Let us find, among 10 crystals of space group I4mm, one whose formation energy is -1.241 eV/atom within 0.090 eV/atom. We calculate the candidates one by one with LDA in Quantum ESPRESSO 7.5. To guide the choice, we use the mean atomic mass, which is known for all candidates:

| candidate | mean atomic mass (u) |
|---|---|
| Ni6SbSe2 | 70 |
| CaZrAl2Pb2 | 100 |
| RbBaLi2Se4 | 69 |
| Cs2TiBrCl5 | 63 |
| Sc3AlInN5 | 35 |
| SrPdGe3 | 82 |
| CaVPbO4 | 52 |
| CaFe2AsP | 52 |
| SrLaCuO4 | 51 |
| SrCaVO4 | 35 |

To choose the next candidate, we use a trend from earlier results for crystals of space group I4mm: where the mean atomic mass is higher, the formation energy is mostly higher too.

We start with Ni6SbSe2, which gives -0.219 eV/atom. That's above the target. Next is SrLaCuO4, whose mean atomic mass is lower at 51 u, and it gives -2.606 eV/atom. A straight line through the last two results puts the target at a mean atomic mass of about 62 u. Of the remaining candidates, Cs2TiBrCl5 comes nearest (63 u), and it gives -2.059 eV/atom. Being below the target, the result points to a higher mean atomic mass. For RbBaLi2Se4 (mean atomic mass 69 u), the calculation gave -1.248 eV/atom. That matches the target of -1.241 eV/atom, so the search ends with this crystal.